Pressure and the minimum optical phonon frequency of Ti (P6/mmm)

Using r2SCAN in the unnamed code, I searched for the pressure at which Ti (P6/mmm) has a minimum optical phonon frequency of 157 cm⁻¹, within 1 cm⁻¹. Only the settings 0, 4, 8 and 12 GPa are open to calculation here.

At 12 GPa, the first run gives 162 cm⁻¹. My first run used a setting at one end of the range, and its value came out too high. That leaves only the settings on one side, so I ran 8 GPa next. It gives 160 cm⁻¹.

Not yet far enough, though in the right direction. At 0 GPa the result is 154 cm⁻¹. A straight line through the two latest runs points to about 4.0 GPa. The nearest available setting is 4 GPa, where I obtained 157 cm⁻¹. This is within the tolerance, so I ended the search here.

The table below lists all runs described above, in the order in which I made them.

\begin{tabular}{lr}
\hline
pressure (GPa) & min. optical phonon at Γ (cm⁻¹) \\
\hline
12 & 162 \\
8 & 160 \\
0 & 154 \\
4 & 157 \\
\hline
\end{tabular}